### Adjusting biaxial strain in the (0001) plane to reach a chosen in-plane stress for In4Sb3P (P3m1)

The question is at what biaxial strain in the (0001) plane the in-plane stress of In4Sb3P (P3m1) reaches 0.73 GPa, to within 0.10 GPa. It is answered by calculations with PET-OMAD-S in UPET. For reference, the available settings are -1.6, -0.8, +0.8 and +1.6 %, and no others.

Starting at -1.6 %, the result is -1.48 GPa. Because more stretching needs more tensile stress, and the current value is too low, -0.8 % is the setting to try next. It gives -0.74 GPa. On a straight line through the last two results, the target would lie at about +0.79 %. The nearest setting to hand is +0.8 %. It gives 0.69 GPa. That is near enough to 0.73 GPa. Search finished after three runs.

For the record, every run described above, oldest first:

\begin{tabular}{lr}
\hline
strain (\%) & in-plane stress (GPa) \\
\hline
-1.6 & -1.48 \\
-0.8 & -0.74 \\
0.8 & 0.69 \\
\hline
\end{tabular}